Locating a desired ionisation energy among films with (100) faces

This section looks among 10 films with (100) faces for one whose ionisation energy lies within 0.080 eV of 5.597 eV. Each candidate was calculated in turn with PBEsol in VASP.

For each candidate, the mean nearest-neighbour distance was already available from earlier calculations. These values are as follows.

| candidate | crystal structure | film | mean nearest-neighbour distance (Å) |
|---|---|---|---|
| AlIn2As3(100) | Imm2 | 6.3 Å | 2.519 |
| Ga2InSb3(100) | Imm2 | 8.8 Å | 2.672 |
| LaZnSbO(100) | P4/nmm | 8.4 Å | 2.444 |
| ZnSiN2(100) | Pna2_1 | 13.1 Å | 1.775 |
| NbCrO4(100) | I-4m2 | 3.9 Å | 1.875 |
| AlInAg2Se4(100) | I-4 | 9.0 Å | 2.435 |
| SiO2(100) | P4_12_12 | 5.0 Å | 1.632 |
| NaZnP(100) | P4/nmm | 8.0 Å | 2.561 |
| Al5SbAs4(100) | I-4m2 | 4.1 Å | 2.425 |
| Si3GeC2(100) | Imm2 | 8.0 Å | 1.949 |

Among films with (100) faces, a larger mean nearest-neighbour distance has mostly gone with a lower ionisation energy in earlier results. This guided the choice of candidates. I began with SiO2(100), which gave 8.569 eV. This is too high, so I turned to a crystal with a larger mean nearest-neighbour distance: Al5SbAs4(100), whose mean nearest-neighbour distance is 2.425 Å. It gave 5.082 eV. To bring the value up, I chose Si3GeC2(100), whose mean nearest-neighbour distance is smaller at 1.949 Å. Its result was 5.203 eV. As the result was below the target, the next candidate needed a smaller mean nearest-neighbour distance. NbCrO4(100), with 1.875 Å, gave 5.085 eV. Against expectation, NbCrO4(100) moved the value away from the target, and the mean nearest-neighbour distance is therefore not the whole story. To bring the value up, I chose ZnSiN2(100), whose mean nearest-neighbour distance is smaller at 1.775 Å. Its result was 5.614 eV. This crystal is the one that was sought, and the search ended after five runs.